### Finding a crystal with a given phonon-limited hole mobility at 300 K among crystals that contain tellurium

The aim was to find, among 13 crystals that contain tellurium, a crystal with a phonon-limited hole mobility at 300 K of 143.94 cm²/(V s) within 8.00 cm²/(V s). Calculations used r2SCAN in VASP 6.6.1, one candidate after another. The mobility also draws on other calculations: HSE06 bands from VASP, and GGA electron–phonon couplings from Quantum ESPRESSO.

Earlier calculations give the band gap of every candidate. These values are listed below.

```
candidate	structure	band gap (eV)
SrCaTe2	R-3m	2.039
Be2TeSe	P-4m2	2.284
SrCa2Te3	P-3m1	2.005
AlAgTe2	P-4m2	1.056
SrMgTe2	R-3m	2.212
MgTe	NiAs type	1.358
ZnTe	zinc blende	1.790
MgCdTe2	P-4m2	1.992
Sc2TeS2	Immm	1.132
Mg2TeSe	P-4m2	2.534
Ca2TeSe	R-3m	1.960
MgTe	wurtzite	3.159
Sr2TeS	R-3m	2.050
```

Among crystals that contain tellurium, a larger band gap mostly goes with a lower phonon-limited hole mobility at 300 K, according to earlier results. This trend guided the search.

The first calculation, for Mg2TeSe, gives 42.92 cm²/(V s).

To raise the result, we chose Sr2TeS, whose band gap is smaller (2.050 eV). This gives 36.87 cm²/(V s).

With Sr2TeS, the value moved away from the target. The band gap is therefore not all that matters, and we continued the search. To raise the result, we chose MgTe (NiAs type), whose band gap is smaller (1.358 eV). This gives 48.18 cm²/(V s).

The value is too low. The next candidate, AlAgTe2, has a smaller band gap of 1.056 eV and gives 237.96 cm²/(V s).

A straight line through the last two results puts the target at a band gap of about 1.206 eV. Of the remaining candidates, Sc2TeS2 comes nearest (1.132 eV). It gives 148.19 cm²/(V s).

This crystal meets the target of 143.94 cm²/(V s), and the search ends.